At which share of B replaced by Al does the volume per atom of BN (P-6m2) come to 8.992 Å³, within 0.200 Å³? This is determined below with rVV10 in the unnamed plane-wave code. The settings considered here are restricted to 0, 33.3, 50, 83.3 and 100 %.

At 100 %, a value of 12.867 Å³ is obtained. The first calculation used the setting at one end of the range and gave a value above the target. The search was accordingly restricted to the remaining side, where 83.3 % yielded 12.175 Å³. A straight line through the last two runs reaches the target at about 6 %. The nearest available setting, 0 %, gives 9.087 Å³. The result is therefore sufficiently close to the target of 8.992 Å³, and no further runs were needed.